### Tuning the band gap of GaAlP2 (P-4m2) by biaxial strain in the (100) plane

The question is which biaxial strain in the (100) plane brings the band gap of GaAlP2 (P-4m2) to 2.06 eV, within 0.02 eV. It is answered with G0W0@PBE in ABINIT. Structure relaxation was done with PBEsol prior to the calculations listed here. The data set covers -2.4, -1.6, -0.8 and 0 % and no other settings.

Run 1 is at 0 %. The result is 2.26 eV. At the end setting of the first run, the value was too high. So the search can only move one way. -0.8 % comes next, with a result of 2.18 eV. The last step went the right way but not far enough. The next run is at -1.6 %, further on. It gives 2.05 eV. The target is met within the tolerance. The search ends after three runs. The runs can be interpolated. This puts exactly 2.06 eV at about -1.538 %.